Using MACE-MPA-0 in MACE 0.3.16, we will calculate the maximum zone-centre phonon frequency without LO shift of 15 crystals that contain tin one by one until we find one at 718 cm⁻¹, allowing a deviation of 20 cm⁻¹. From earlier calculations we already know the mean nearest-neighbour distance of each candidate. The table lists them.

| candidate | structure | mean nearest-neighbour distance (Å) |
|---|---|---|
| HfSnO4 | Cmmm | 2.0931 |
| Zr4Hf3Sn | Pmm2 | 3.1187 |
| Ag3AuSn4 | C2/m | 2.8481 |
| Si3Sn13 | P3m1 | 2.7295 |
| Sn3Pb4Te7 | C2/m | 3.2262 |
| ZrPdSn | half-Heusler | 2.7676 |
| Hg2Sn2Te3Se | P4/mmm | 3.0588 |
| Ni3Ag3Sn2 | P-6m2 | 2.7681 |
| CaLa2SnO6 | P2_1/c | 2.1766 |
| AgPd2Sn | P4/mmm | 2.8416 |
| GaSnBO4 | Pnma | 1.6606 |
| SiGeSn2 | Pm | 2.5471 |
| HfSnPb2O6 | I4/m | 2.2006 |
| Si5Sn2Pb | Cm | 2.4947 |
| Sr2SnBiP2 | P4mm | 2.7011 |

For crystals that contain tin, earlier results show a common pattern: when the mean nearest-neighbour distance is larger, the maximum zone-centre phonon frequency without LO shift is mostly lower. Let's use that to pick candidates. To start, we calculate Hg2Sn2Te3Se and obtain 99 cm⁻¹. That falls short, so the next candidate is HfSnPb2O6, with a smaller mean nearest-neighbour distance of 2.2006 Å. Its result is 722 cm⁻¹. This is the crystal we were looking for, so the search is finished.